Setting the minimum direct gap of ScAlN2 (P4/mmm) by adjustment of pressure

The objective is a minimum direct gap of 2.48 eV for ScAlN2 (P4/mmm), to within 0.01 eV, by adjusting the pressure. Each run is a PBE0 calculation in VASP. Prior to these calculations, all structures were relaxed with PBE. Calculations are available only at the following settings: 0, 3, 6 and 9 GPa.

At 0 GPa, the initial run gives 2.57 eV.

With the first run at the limit of the range giving too high a value, the remaining settings all lie on one side of it. Of these, 6 GPa is taken next. The result is 2.51 eV.

A straight line through the last two runs reaches the target at about 9.0 GPa. The nearest available setting is 9 GPa, which gives 2.48 eV.

The result is close enough to the target, and the search stops after three runs.

The table below lists each run described above, in the order performed.

| pressure (GPa) | minimum direct gap (eV) |
|---|---|
| 0 | 2.57 |
| 6 | 2.51 |
| 9 | 2.48 |